The question now is at which biaxial strain in the (100) plane the density of states near the Fermi level of Fe4Ni2PdPt (Pmm2) reaches 0.78 states/eV per atom, to within 0.01 states/eV per atom. I answer it with PBEsol calculations in SIESTA. Keep in mind that the only settings I am able to compute are -4.5, -3, -1.5 and 0 %.

My first calculation is at 0 %. It gives 0.73 states/eV per atom.

My first run used a setting at one end of the range, and the value came out too low. That leaves settings on one side only, so I try -3 % next, which gives 0.77 states/eV per atom.

The result lies within the tolerance of the target, so I am done after two runs.